Here I looked for the biaxial strain in its plane that gives ZrSnTe2S2 (single layer) a mean nearest-neighbour distance of 2.684 Å, allowing a deviation of 0.001 Å. All runs used PET-MAD-S 1.6 in UPET. One thing to be aware of is that the setting cannot be varied freely. Runs are possible at -0.75, 0, +0.75 and +1.5 % and at no other values.

Starting at 0 %, the value is 2.676 Å.

The current result is too low, and stretching a crystal usually moves its atoms apart. Putting those two together, the next setting to try was +1.5 %. It gave 2.684 Å.

This is close enough to the target of 2.684 Å, and the search ends after two runs.